Among 9 crystals that contain selenium, a crystal is sought with an effective hole mass of 0.39 mₑ, within a tolerance of 0.01 mₑ. The effective hole mass of each candidate is calculated in turn with revPBE, using GPAW.

The candidates, together with their band gaps from earlier calculations, are listed below.

| candidate | band gap (eV) |
|---|---|
| MgPbSeS (R3m) | 0.94 |
| ZnCdSe2 (P-4m2) | 0.76 |
| ZnCdSeS (Pmm2) | 0.94 |
| Zn2TeSe (P3m1) | 0.52 |
| MgPbTeSe (R3m) | 0.63 |
| MgPb2SeS2 (Immm) | 0.65 |
| YHSe (P-6m2) | 1.61 |
| MgZn2SeS2 (P3m1) | 1.63 |
| Pb4TeSe2S (I4/mmm) | 0.36 |

The choice is guided by a trend in earlier results for crystals that contain selenium: those with a larger band gap mostly show a larger effective hole mass.

The first calculation, for MgPb2SeS2, gives an effective hole mass of 0.26 mₑ.

This result is too low, so a crystal with a larger band gap is taken next: YHSe, with a band gap of 1.61 eV. It gives 0.23 mₑ.

The result for YHSe has moved away from the target, contrary to the rule of thumb, which indicates that the band gap is not the only factor involved. The search nonetheless continues. Since the value falls short of the target, the next candidate should have a larger band gap. The choice falls on MgZn2SeS2 (1.63 eV), which gives 0.39 mₑ.

With this value, the crystal meets the target of 0.39 mₑ and the search is complete after three runs.